The aim is to find the pressure that brings the change in volume per atom of Si3SnO8 (Fmm2) to -0.91 %, within 0.20 %. We answer this with PBE in GPAW 26.7.0. The available settings are limited to 1, 2, 3 and 4 GPa.

Our starting point is 2 GPa, with a result of -2.10 %. The result lies below the target, so we probe 1 GPa to see which way the value moves. This run gives -1.05 %. This value is within the tolerance, which ends the search.